**AlBN2 (Pmm2): solving for the pressure that yields a given lattice parameter c**

We want to find the pressure at which AlBN2 (Pmm2) has a lattice parameter c of 4.9846 Å, give or take 0.0004 Å. The runs use r2SCAN+rVV10 in VASP. Calculations are possible at 0, 1.5, 3, 4.5 and 6 GPa, and at no other settings.

Our first setting is 0 GPa, which gives 4.9896 Å.

The result so far is too high. Since pressure usually shortens the lattice parameters, the next run moves to 1.5 GPa, which gives 4.9876 Å.

That moved in the right direction, though not far enough. The next run is at 4.5 GPa, further on, and gives 4.9833 Å.

Drawing a straight line through the last two points puts the target near 3.6 GPa. We run at 3 GPa, the closest setting we can use, and get 4.9854 Å.

The closest result is 4.9854 Å, from 3 GPa, but it is still outside the tolerance. The target 4.9846 Å lies between the results for the neighbouring settings 3 GPa and 4.5 GPa, and a linear estimate places it at about 3.6 GPa.

The table below lists every run described above, in the order they were carried out.

| pressure (GPa) | c (Å) |
|---|---|
| 0 | 4.9896 |
| 1.5 | 4.9876 |
| 4.5 | 4.9833 |
| 3 | 4.9854 |